This search looks among 10 crystals of three elements for one whose transverse speed of sound is 3.292 km/s within 0.050 km/s, calculating candidates one by one with PET-MAD-S 1.6 in UPET 0.3.1.

The following table collects the mean atomic mass, which is known in advance for all candidates.

| candidate | mean atomic mass (u) |
|---|---|
| Pb5Te2S3 (R-3m) | 138.7 |
| Ba2SnS4 (Ama2) | 74.5 |
| Al3SbAs2 (P3m1) | 58.8 |
| TiTaMo2 (Heusler) | 105.2 |
| Ti2AlCu (I4/mmm) | 46.6 |
| AlGa2N3 (Immm) | 34.7 |
| ZrHf4N5 (I4/mmm) | 87.5 |
| GeSn2C (P-4m2) | 80.5 |
| GaInS3 (R32) | 56.1 |
| LuIn2Si (P4/mmm) | 108.2 |

Earlier results for crystals of three elements show that those with a higher mean atomic mass mostly have a lower transverse speed of sound, and this guided the choice of candidates.

The first candidate is LuIn2Si, whose transverse speed of sound comes out as 1.907 km/s.

To raise the result, we choose a crystal with a lower mean atomic mass, Al3SbAs2 at 58.8 u, which gives 2.977 km/s.

The straight line through the last two points reaches the target at a mean atomic mass near 44.3 u, and Ti2AlCu, whose mean atomic mass of 46.6 u is closest among those left, yields 3.258 km/s.

The search thus ends with this crystal as the one that was sought.